I look among 10 crystals of space group P4/nmm that contain ruthenium for one with a maximum zone-centre phonon frequency without LO shift of 246.77 cm⁻¹ within 10.00 cm⁻¹, calculating each candidate in turn with PBEsol in VASP. From earlier calculations, I already have the mean nearest-neighbour distance for every candidate:

| candidate | mean nearest-neighbour distance (Å) |
|---|---|
| LaRuC | 2.396 |
| TiRu | 2.519 |
| VRuN | 1.999 |
| NiRuGe | 2.397 |
| LaGaRu | 2.686 |
| CoRu | 2.490 |
| RuWN | 2.297 |
| TaRuN | 2.116 |
| PtRu | 2.644 |
| LaRuSi | 2.635 |

Among crystals of space group P4/nmm that contain ruthenium, those with a larger mean nearest-neighbour distance have mostly shown a lower maximum zone-centre phonon frequency without LO shift in earlier results. I relied on this when selecting candidates. For LaRuSi, the first candidate, I get 359.61 cm⁻¹. The result is too high. I move to a larger mean nearest-neighbour distance and try LaGaRu (2.686 Å), which gives 235.79 cm⁻¹. A straight line through the last two results puts the target at a mean nearest-neighbour distance of about 2.681 Å. Of the remaining candidates, PtRu comes nearest (2.644 Å), and it gives 238.85 cm⁻¹. After three runs, PtRu reaches the target with 238.85 cm⁻¹.